# Which of the crystals of the Cu3Au type has the wanted density

The question is which of the 11 crystals of the Cu3Au type reaches a density of 12.3 g/cm³ within 0.3 g/cm³. Each candidate gets its own calculation with SevenNet-0 in SevenNet. For all candidates the mean atomic mass is known in advance.

```
candidate,mean atomic mass (u)
YIn3,108.3
TiPd3,91.8
Ti3Cu,51.8
YPb3,177.6
Li3In,33.9
GaPt3,163.7
AuBi3,206.0
Ti3Mn,49.6
MgPd3,85.9
MgCd3,90.4
CrRh3,90.2
```

Earlier results for crystals of the Cu3Au type show that a higher mean atomic mass mostly goes with a higher density. This guides the choice among the candidates.

MgPd3 goes first and gives 9.1 g/cm³. Since this falls short of the target, the search moves to a higher mean atomic mass. YIn3 has 108.3 u and gives 7.1 g/cm³. This is a step away from the target, contrary to the rule of thumb. The mean atomic mass of YIn3 did not predict it well. The search continues. With the result too low, a candidate with a higher mean atomic mass is selected, namely YPb3 at 177.6 u. It yields 10.1 g/cm³. The result lies below the target. Next is AuBi3, with a higher mean atomic mass of 206.0 u. It gives 12.1 g/cm³. Its value meets the target of 12.3 g/cm³. This is the crystal that was looked for.